The goal is a lattice parameter b of 8.0175 Å for TiSi2 (Fddd), within 0.0200 Å. We look for the pressure that gives it. The runs use SevenNet-l3i5 in SevenNet 0.13.0. The catch is that runs exist for 0, 4, 8, 12 and 16 GPa and for nothing in between.

The search begins at 8 GPa, which gives 8.0892 Å. Right now we are too high. From physics, pressure usually shortens the lattice parameters. So the next run should use 12 GPa. That run gives 8.0113 Å.

That does it. At 12 GPa we get 8.0113 Å, which counts as 8.0175 Å. We needed two runs. An interpolation between the runs puts exactly 8.0175 Å at roughly 11.68 GPa.